We look for the biaxial strain in the (100) plane at which Li4Co3OF8 (Cm) has a strain normal to the plane of -0.820 %. A result within 0.200 % of this counts as a match. All runs use PBEsol in the unnamed plane-wave code. The settings available to us are limited to -2, -1, +1 and +2 %, so the search has to stay within these values.

To start, we run the calculation at +2 %. It gives -1.552 %. The value so far is too low. We know that a crystal that is stretched in a plane usually gets thinner across it, so the next setting should lie on the side this points to. We try -1 %, which gives 0.825 %.

If we draw a straight line through the last two results, it meets the target at roughly +1.1 %. We take the closest available setting, +1 %, and get -0.789 %. Because this is within the tolerance, the search is finished after three runs.

For reference, here are all the runs from this example, listed in the order they were made.

```
strain (%)  normal strain (%)
2                      -1.552
-1                      0.825
1                      -0.789
```